The pressure at which Sr2TiO4 (I4/mmm) attains a chosen mean nearest-neighbour distance

Here the question is at which pressure the mean nearest-neighbour distance of Sr2TiO4 (I4/mmm) comes to 2.062 Å (within 0.002 Å). Calculations with PBEsol in GPAW provide the answer. Runs are available at 0, 2, 4 and 8 GPa and at no other settings.

At 0 GPa, the starting point, the result is 2.101 Å.

The value so far is too high. Since pressure usually brings the atoms closer together, the next run moved to 2 GPa, which gave 2.090 Å.

From a straight line through the last pair of results, the target should be reached near 7.1 GPa. The nearest setting available to us is 8 GPa, and it yields 2.063 Å.

This meets the target of 2.062 Å within the tolerance, which concludes the search.